Which of 13 crystals that contain bismuth has a transverse speed of sound of 1.09 km/s within 0.04 km/s? Candidates are calculated one at a time with PET-OMAD-S in UPET 0.3.1.

The mean atomic mass of each candidate is already known and is listed below.

| candidate | structure | mean atomic mass (u) |
|---|---|---|
| Li3BiSe4 | Cmmm | 68.21 |
| BaAgBi | P6_3/mmc | 151.39 |
| BiAsO4 | I4_1/a | 57.98 |
| TaNbBi2 | Pc | 172.95 |
| Mg3Bi | Cu3Au type | 70.47 |
| Li4Mg4Bi3As | P-43m | 68.90 |
| CaAuBi | half-Heusler | 148.68 |
| Y4Bi3As | Pm-3m | 132.19 |
| K4CdBi2 | R-3m | 98.11 |
| Ca2Mg4Bi3P | P3m1 | 83.53 |
| La2Bi | I4/mmm | 162.27 |
| CdRuBiP | R3m | 113.36 |
| NiBiO3 | R3c | 63.13 |

For crystals that contain bismuth, earlier results show that those with a higher mean atomic mass mostly have a lower transverse speed of sound. The next candidate is chosen on this basis. Starting with CdRuBiP, the calculated transverse speed of sound is 1.19 km/s. The result is above the target, so the next candidate has a higher mean atomic mass: Y4Bi3As, at 132.19 u. It gives 2.18 km/s. Against the rule of thumb, Y4Bi3As moved the result away from the target. The mean atomic mass does not determine the outcome alone. The search goes on. To bring the value down, a crystal with a higher mean atomic mass is taken: La2Bi, at 162.27 u. Its result is 1.11 km/s. This is the crystal sought, and the search ends.